This section identifies which of 13 crystals that contain scandium has a density of 4.767 g/cm³, within 0.100 g/cm³. The density is calculated for one candidate at a time with MACE-MPA-0 in MACE.

For each candidate, the mean atomic mass is available in advance:

| candidate | mean atomic mass (u) |
|---|---|
| ScH2 (fluorite) | 16 |
| YSc2AlN4 (Pmm2) | 33 |
| ScNb (WC type) | 69 |
| YScAsTe (Cm) | 84 |
| Sc2InN3 (Amm2) | 41 |
| Sc2Zn2GaInO8 (Cm) | 38 |
| Sc2AlGaO6 (R3) | 28 |
| ScTiSO6 (P312) | 25 |
| KSc2TaO6 (P4mm) | 41 |
| ScNiAu2O4 (P-3m1) | 70 |
| Y2ScAg3O6 (C2/m) | 54 |
| ScNi5 (P6/mmm) | 56 |
| YSc2N3 (Immm) | 37 |

The choice of candidates rests on a trend seen in earlier results for crystals that contain scandium, where a higher mean atomic mass mostly comes with a higher density. Calculated first, ScTiSO6 has a density of 3.974 g/cm³. This is too low, so a crystal with a higher mean atomic mass is taken next: YSc2N3, whose mean atomic mass is 37 u. It gives 4.814 g/cm³. The result matches the target of 4.767 g/cm³ within the tolerance, so this is the crystal that was looked for.